To establish the biaxial strain in the (0001) plane that gives ScAl3O6 (P-3m1) a density of 3.904 g/cm³ (tolerance 0.006 g/cm³), a series of rigid-ion Morse calculations was performed with LAMMPS. Runs are available at -3, -2, -1 and 0 % and at no other settings.

The search started at 0 %, where the value obtained was 3.864 g/cm³. The value obtained so far was too low. Since stretching a crystal usually lowers its density, the next run used −2 %, which gave 3.948 g/cm³.

The last two results, joined by a straight line, point to about −1.0 %. A calculation at the nearest available setting, −1 %, gave 3.905 g/cm³. With this value inside the tolerance, the search was concluded.

A complete record of these runs, given in the order in which they were performed, appears in the table below.

| strain (%) | density (g/cm³) |
|---|---|
| 0 | 3.864 |
| −2 | 3.948 |
| −1 | 3.905 |